Crystals that contain zirconium: screening by density

Among 10 crystals that contain zirconium, one is sought whose density equals 8.1 g/cm³ to within 0.2 g/cm³. Candidates are calculated in turn with SevenNet-l3i5, using SevenNet 0.13.0. As a guide, the table below gives the mean atomic mass, which is known for every candidate:

```
candidate	structure	mean atomic mass (u)
La2ZrS2N2	P-6m2	65.88
Sr2ZrRuO6	Pmna	46.35
Zr3Hf2Ti3N8	P2/m	55.39
KCaZrNbO6	F-43m	35.93
ZrGe3Sn2O9	P-3m1	46.03
ZrHfFe2Si2	P-62m	72.93
ZrTiSi2	Pmn2_1	48.82
ZrHfW2Si2	P-62m	115.59
ZrHf3O8	P-42m	62.89
ZrSiN2O	Cc	32.66
```

For crystals that contain zirconium, previous results indicate that the density is mostly higher where the mean atomic mass is higher. The choice of the next candidate is based on this trend. The search begins with ZrGe3Sn2O9. Its density is calculated to be 5.4 g/cm³. The value lies below the target. The search therefore turns to ZrHfFe2Si2, whose mean atomic mass of 72.93 u is higher, and obtains 8.2 g/cm³. Since this result is within the tolerance, the crystal in question is the one looked for.